## Finding a crystal with a set formation energy among crystals that contain rhenium

Which of 11 crystals that contain rhenium had a formation energy of −0.27 eV/atom, within 0.02 eV/atom? We calculated one candidate after another with PBE in VASP 6.6.1. Each candidate's mean atomic mass, known beforehand, is listed here.

| candidate | structure | mean atomic mass (u) |
|---|---|---|
| Ba2MnReSb4 | I-4m2 | 125.36 |
| ReMo | Cmmm | 141.08 |
| Fe2Re | P6_3/mmc | 99.30 |
| ReWP4 | Cm | 82.32 |
| Tb9V3PdRe | Pm | 133.99 |
| NiRe2Sn | Ama2 | 137.46 |
| ReW3 | R-3m | 184.43 |
| ReWMoO9 | P3m1 | 50.83 |
| NbReB | Fmmm | 96.64 |
| ErFe10Re2 | Immm | 84.47 |
| CrRe11B4 | Amm2 | 133.97 |

Among crystals that contain rhenium, earlier results had shown that the formation energy was mostly higher where the mean atomic mass was higher. We used this to pick candidates.

The search began with ReMo, at 0.10 eV/atom.

To bring the value down, we picked Ba2MnReSb4, with a lower mean atomic mass of 125.36 u, and obtained −0.33 eV/atom.

The linear estimate pointed to a mean atomic mass of about 127.55 u. Among the remaining candidates, CrRe11B4 was nearest with 133.97 u, and it gave −0.20 eV/atom.

The search closed after three runs without a result. Judged by the values obtained and the rule guiding the search, the mean atomic mass sought lay between 125.36 u and 133.97 u. None of the candidates not yet computed fell within those limits. The closest value was −0.33 eV/atom, for Ba2MnReSb4.